Finding the biaxial strain in the (001) plane at which C (diamond) reaches a given density

The task is to find the biaxial strain in the (001) plane for which the density of C (diamond) equals 3.542 g/cm³, allowing 0.010 g/cm³. Runs are done with PET-MAD-S 1.6 in UPET 0.3.1. The available settings are 0, +1.2, +2.4 and +3.6 %. No runs are possible between or beyond them.

Run 1, at +1.2 %, gives 3.475 g/cm³.

The result is too low, and stretching a crystal usually lowers its density. Moved to 0 % accordingly, which gives 3.547 g/cm³.

Inside the tolerance, so search finished. Total: two runs.